The task is to set the biaxial strain in the (10-10) plane so that the band gap of Al2GaSb3 (P3m1) is 0.390 eV, give or take 0.010 eV. We use PBEsol calculations in VASP. The runs are limited to 0, +0.8, +1.6 and +2.4 %.

The first result, at +2.4 %, is 0.226 eV.

The search started at one end of the range, and the result was too low. That leaves only the settings on one side. I chose +0.8 % for the next run. The result was 0.397 eV.

This result is within the tolerance. The search took two runs in total.